For Si (diamond), the task is to find the shear strain between [001] and [110] at which the band gap comes to 0.29 eV, give or take 0.02 eV. The runs were done with PBEsol in GPAW 26.7.0. Since the calculations can only be done at 0, +1.5, +3 and +4.5 %, the question really comes down to which of these settings gets closest.

At 0 %, the starting point, the result is 0.47 eV.

Starting at an extreme setting has a useful consequence here: the value was too high, so every remaining candidate lies on the same side. The next run used +3 % and returned 0.28 eV. At +3 % the result is 0.28 eV, which is within range of 0.29 eV. So the search ends here, after two runs.